Lattice parameter b of LaInO3 (Pnma) as a function of share of La replaced by Bi, and where it meets the target

The question here is at which share of La replaced by Bi the lattice parameter b of LaInO3 (Pnma) reaches 8.0260 Å, within 0.0070 Å. I answered it with LDA calculations in CP2K 2026.2. I should say that runs are possible at 0, 25, 50, 75 and 100 % and at nothing in between.

At 0 %, the first calculation gave 8.1707 Å. The first run was at one end of the available settings, and its result came out too high. That leaves only the settings on one side, so the next run used 25 %, which gives 8.1503 Å. That is an improvement, but not yet enough, so the next setting was 75 %, further in the same direction. It gave 8.0762 Å. Since the last step helped but didn't go far enough, I continued to 100 %. The result was 8.0230 Å. That meets the target within the tolerance, so there was no need to go further. In all, the search used four runs. Interpolating between the runs, exactly 8.0260 Å would be reached at about 98.6 %.